## Finding the strain along [110] under uniaxial stress that gives ScAl3N4 (P-43m) a chosen transverse strain

The goal is the strain along [110] under uniaxial stress at which ScAl3N4 (P-43m) has a transverse strain of -0.3 %, to within 0.1 %. Each run uses PET-MAD-S 1.6+D3(BJ) in UPET 0.3.1. The available settings are -1.6, -0.8, +0.8 and +1.6 %. No others can be computed.

Start at -1.6 %. This gives 0.4 %. Current value: too high. Because a crystal that is stretched in one direction usually shrinks across it, we move to +0.8 %. Result: -0.2 %. This meets the target, -0.3 %, within the tolerance. The search took two runs.